The aim is to identify the biaxial strain in the (001) plane for which TaC (rock salt) exhibits a c-axis Drude plasma energy of 8.337 eV within 0.008 eV. The calculations employ PBEsol as implemented in the unnamed plane-wave code. The set of settings at which runs were possible comprises -1.6, -0.8, +0.8 and +1.6 % and no others.

An initial calculation at +0.8 % yields 8.238 eV.

The first value is below the target, and a single point cannot show the trend. A run at -1.6 % therefore follows, giving 8.372 eV.

A linear estimate from the last two runs gives about -0.97 %. The nearest setting that can be used is -0.8 %, yielding 8.338 eV.

The result agrees with the target of 8.337 eV within the tolerance, which concludes the search.